### Dependence of the density of VB2 (P6/mmm) on strain along [1-100] under uniaxial stress

For VB2 (P6/mmm), we seek the strain along [1-100] under uniaxial stress at which the density comes to 5.17 g/cm³ within 0.01 g/cm³, using PBE calculations in VASP 6.6.1. Calculations are available only at -1.6, -0.8, 0, +0.8 and +1.6 %, so the answer must be chosen from these settings.

In the first run, at +0.8 %, the value obtained is 5.09 g/cm³. Because stretching a crystal usually lowers its density, a value that is too low calls for a move to 0 %. That setting gives 5.12 g/cm³. A straight line through the two latest results gives about -1.33 % for the target. The nearest available setting, -1.6 %, yields 5.17 g/cm³. With this result inside the tolerance, the search stops.